At which pressure does SiAsCl (Ima2) reach a volume per atom of 24.89 Å³, within 0.10 Å³? We determine this by PBE+D3(BJ) calculations with VASP. For this question, only the settings 0, 0.5, 1 and 1.5 GPa are open to us in the runs.

Run 1 is made at 0 GPa. Result: 26.72 Å³. Known from physics: pressure lowers the volume per atom. With the current value too high, the search moves to 0.5 GPa and obtains 25.71 Å³. A straight line through the two latest points gives about 0.91 GPa. We run the nearest available setting, 1 GPa, and get 24.88 Å³. The result is within the tolerance, which completes the search. In total we made three runs.

All of the runs discussed so far are gathered below, in the order in which they were made.

```
pressure (GPa)	volume per atom (Å³)
0	26.72
0.5	25.71
1	24.88
```